Exercise: choosing among crystals that contain tantalum by formation energy

Find, among 12 crystals that contain tantalum, one with a formation energy of -0.373 eV/atom within 0.080 eV/atom. Each candidate is calculated in turn with r2SCAN in the unnamed code. Below, volume per atom for each candidate, taken from earlier calculations.

| candidate | volume per atom (Å³) |
|---|---|
| NaTa3Zn2O10 (P4/mmm) | 13.9 |
| Ta2Pd5Ir5 (P2/c) | 14.9 |
| Ba2ScTaO6 (Fm-3m) | 14.0 |
| TaAlCoCu (P4mm) | 13.1 |
| TaWN2 (Cm) | 12.4 |
| TiTaN2 (P-3m1) | 10.3 |
| HfTa2Nb2Si5 (R3m) | 17.3 |
| TaAl6W (P4/mmm) | 15.3 |
| TiTaSi2 (P-6m2) | 15.3 |
| Ta3Rh (Cu3Au type) | 17.1 |
| TaAgPtRu (F-43m) | 15.7 |
| TiTaN2 (P4/mmm) | 10.1 |

Earlier results for crystals that contain tantalum show that a larger volume per atom mostly goes with a higher formation energy. This guides the choice. Candidate 1 is TaAl6W, which gives -0.255 eV/atom. The result is above the target, so we move to a smaller volume per atom and take Ta2Pd5Ir5, at 14.9 Å³. Result: -0.352 eV/atom. This is the one looked for. It agrees with -0.373 eV/atom within the tolerance.